**Determination of the strain along [001] under uniaxial stress giving a set volume per atom for Ba2HfPbO6 (P4/mmm)**

The strain along [001] under uniaxial stress is sought at which the volume per atom of Ba2HfPbO6 (P4/mmm) comes to 15.321 Å³, within 0.020 Å³. The volume per atom is calculated with r2SCAN in the unnamed code. Runs can be made only at -2.4, -1.2, 0, +1.2 and +2.4 %.

At -1.2 %, the first run gives 15.023 Å³.

Result so far: too low. Known relation: stretching a crystal usually gives it more volume. Next setting accordingly: +1.2 %. Value: 15.228 Å³.

Estimate (straight line, last two runs): +2.3 %. Available setting closest to it: +2.4 %, with 15.333 Å³.

This is close enough to the target, and the search ends here after three runs.